There are 9 crystals that contain antimony to choose from, and the goal is a maximum zone-centre phonon frequency without LO shift of 1013.2 cm⁻¹ within 10.0 cm⁻¹. Candidates are calculated in turn with PET-OMAD-S in UPET 0.3.1. The mean atomic mass is already known for every candidate and is listed below.

```json
[
  {"candidate": "Ga6SbAs2P3", "structure": "P3m1", "mean atomic mass (u)": 65},
  {"candidate": "AlGaIn2Sb4", "structure": "Pmm2", "mean atomic mass (u)": 102},
  {"candidate": "Nb2SbPO10", "structure": "Pm", "mean atomic mass (u)": 36},
  {"candidate": "Ca4SbBr2N", "structure": "I-4m2", "mean atomic mass (u)": 57},
  {"candidate": "Ga5BiSb4", "structure": "I-4m2", "mean atomic mass (u)": 104},
  {"candidate": "ZnAlSbTe", "structure": "R3m", "mean atomic mass (u)": 85},
  {"candidate": "NaTlSb2S4", "structure": "C2/m", "mean atomic mass (u)": 75},
  {"candidate": "ZrRuSb", "structure": "half-Heusler", "mean atomic mass (u)": 105},
  {"candidate": "Al2In2SbAs3", "structure": "R3m", "mean atomic mass (u)": 79}
]
```

Earlier results for crystals that contain antimony show that those with a higher mean atomic mass mostly have a lower maximum zone-centre phonon frequency without LO shift. That guides the choice of the next candidate. The search begins with Ga6SbAs2P3, which gives 355.7 cm⁻¹. The last result lies below the target. Going to a lower mean atomic mass, the choice is Nb2SbPO10 with 36 u, giving 1012.2 cm⁻¹. That result is within the tolerance of the target, so this is the crystal the search was after.